The candidates are 8 crystals that contain lead. The goal is a band gap of 1.21 eV, within 0.09 eV. We calculate the band gap of one candidate after another, with RPBE in GPAW. The structures come from an earlier relaxation with PBE.

The table below gives the known mean atomic mass of each candidate.

```json
[
  {"candidate": "Pb2SeS", "structure": "Pmmm", "mean atomic mass (u)": 131},
  {"candidate": "CoPbSO", "structure": "Cmcm", "mean atomic mass (u)": 79},
  {"candidate": "Ta2ZnPb", "structure": "Pmmm", "mean atomic mass (u)": 159},
  {"candidate": "HfTiPb2O6", "structure": "Amm2", "mean atomic mass (u)": 74},
  {"candidate": "TaFePb2O6", "structure": "Fm-3m", "mean atomic mass (u)": 75},
  {"candidate": "SrZr2PbO6", "structure": "Amm2", "mean atomic mass (u)": 57},
  {"candidate": "Pb2TeSe", "structure": "R-3m", "mean atomic mass (u)": 155},
  {"candidate": "LaRu3Pb2", "structure": "P6/mmm", "mean atomic mass (u)": 143}
]
```

Earlier results for crystals that contain lead help here. In these, the band gap is mostly smaller when the mean atomic mass is higher.

1. The calculation for TaFePb2O6 comes first. It gives a band gap of 0.42 eV.
2. Below the target. The next candidate, SrZr2PbO6, has a lower mean atomic mass of 57 u. It gives 3.57 eV.
3. Draw a straight line through the last two results. It meets the target at a mean atomic mass of about 70 u. So we try HfTiPb2O6, whose mean atomic mass is 74 u. It gives 2.35 eV.

Step back over the results. The rule and the values so far bound the mean atomic mass from 74 u to 75 u. No untried candidate fits inside these bounds. Best value reached: 0.42 eV, for TaFePb2O6. Runs made in total: three runs.